Effective electron mass across crystals that contain tin: a targeted search

With PBEsol in VASP 6.6.1, 9 crystals that contain tin are calculated one at a time until an effective electron mass within 0.02 mₑ of 0.27 mₑ is found.

For each candidate, the minimum direct gap is already available from previous calculations, as follows.

\begin{tabular}{lr}
\hline
candidate & minimum direct gap (eV) \\
\hline
Si3SnO8 (Cmmm) & 3.32 \\
Zr2HfSnO8 (Amm2) & 2.95 \\
Na8Ti3SnO12 (C2) & 2.96 \\
Ge4SnC (P2\_1) & 0.47 \\
SnPI (Cm) & 0.52 \\
MgAl2SnO6 (R32) & 1.57 \\
HfSiSnO6 (P1) & 3.34 \\
KAlSnO4 (P31c) & 2.68 \\
Sr2SnPbO6 (I4/m) & 0.94 \\
\hline
\end{tabular}

Within crystals that contain tin, the minimum direct gap and the effective electron mass have so far tended to rise together, those with a larger minimum direct gap mostly having a larger effective electron mass. This informs the selection. SnPI is calculated first, giving an effective electron mass of 0.23 mₑ. The result falls short of the target. The next candidate therefore has a larger minimum direct gap: MgAl2SnO6 (1.57 eV), which gives 0.31 mₑ. Linear estimate from the last two results: a minimum direct gap of about 1.05 eV. The closest candidate left is Sr2SnPbO6, at 0.94 eV, which gives 0.26 mₑ. This crystal meets the target of 0.27 mₑ, which concludes the search after three runs.